## Tuning the density of LaBiO3 (R3c) through the strain along [0001] under uniaxial stress

The aim of this part of the work was to locate the strain along [0001] under uniaxial stress for which the density of LaBiO3 (R3c) equals 7.703 g/cm³ within a tolerance of 0.006 g/cm³. The calculations were carried out with SevenNet-l3i5+D3(BJ) in SevenNet. Since runs are possible only at -1, 0, +1 and +2 %, the answer is restricted to these values.

An initial calculation at 0 % yields 7.779 g/cm³. It is known that stretching a crystal usually lowers its density. As the current result was too high, this pointed to +1 % as the next setting, and the run there gave 7.738 g/cm³.

Drawing a straight line through the last two points suggests that the target is reached at roughly +1.9 %. At the nearest available setting, +2 %, the calculation yields 7.700 g/cm³. The result is thus within the tolerance, and the search concluded after three runs in total.

A complete record of the runs discussed above is given in the table that follows, in the order of their execution.

```
strain (%)  density (g/cm³)
0                     7.779
1                     7.738
2                     7.700
```